**Tuning the minimum direct gap of Li4CdP2 (R-3m) by thickness of a film with (11-20) faces**

The aim is to find the thickness of a film with (11-20) faces at which Li4CdP2 (R-3m) has a minimum direct gap of 1.370 eV to within 0.020 eV. Each run is a PBE calculation in GPAW. No settings other than 4.4, 6.6, 8.7 and 10.9 Å can be run.

A first calculation at 10.9 Å returns 0.979 eV. Too low a value from the first run, made at the outermost setting, leaves one side to search. Running 6.6 Å next yields 1.056 eV. The last step did not go far enough. Continuing in the same direction to 4.4 Å yields 1.363 eV. This meets the target within the tolerance, which ends the search.